Suppose we need the lattice parameter c of Sr5CdO6 (Pmmm) to be 11.0304 Å, within 0.0400 Å. Calculations with PBE+D3 in SIESTA 5.4.2 tell us which share of Sr replaced by Ba achieves this. Calculations are available only at the following settings: 0, 40, 60, 80 and 100 %.

A first calculation at 0 % yields 10.7251 Å.

The opening run was placed at the edge of the range of settings. Its result fell short of the target, which leaves only the settings on one side to explore. Moving to 40 % gives 11.0437 Å.

This is within the tolerance, so the search ends here after two runs.

An interpolation between the runs places the exact value of 11.0304 Å at roughly 38.3 %.